# A crystal with a given volume per atom among crystals of space group Pm

Task: find which of 11 crystals of space group Pm has a volume per atom of 24.7 Å³ within 0.5 Å³, calculating the volume per atom with PBE in VASP for one candidate at a time. Candidates with their known mean atomic mass:

| candidate | mean atomic mass (u) |
|---|---|
| In2Au3Sn3 | 147.1 |
| Si4GeSn2C5 | 40.2 |
| GeSn2N4 | 52.3 |
| ZrSi2Ge2SnN8 | 37.4 |
| HfSi4GeN8 | 34.0 |
| GaIn2BN4 | 45.8 |
| NbV2CN2 | 39.1 |
| NaLaAl2As2 | 61.0 |
| Mg3CdNi2Te6 | 89.0 |
| W4Si7Ge | 83.7 |
| Hf4TeS3O20 | 44.9 |

Earlier results for crystals of space group Pm show that those with a higher mean atomic mass mostly have a larger volume per atom. This guides the choice.

For Hf4TeS3O20, tried first, the volume per atom comes out at 16.5 Å³. Too low. Next is Mg3CdNi2Te6, whose mean atomic mass is higher (89.0 u). Result: 30.8 Å³. By a straight line through the last two results, the target lies at a mean atomic mass of about 70.2 u, so NaLaAl2As2 (61.0 u) is next: 24.8 Å³. This crystal is therefore the answer, found after three runs.